Task for TiSi (Pnma): tune the thickness of a film with (001) faces until the density of states near the Fermi level hits 1.08 states/eV per atom, within 0.02 states/eV per atom. All runs use PBEsol in VASP. We take structures that were relaxed beforehand with PBE, not with the method of these calculations. The setup allows runs at 5, 7.5, 10 and 12.5 Å and at no other settings.

Starting point 10 Å. Result: 0.87 states/eV per atom.

Below target, direction unknown. Second run at 7.5 Å: 1.07 states/eV per atom. This meets the target of 1.08 states/eV per atom, so no further runs are needed.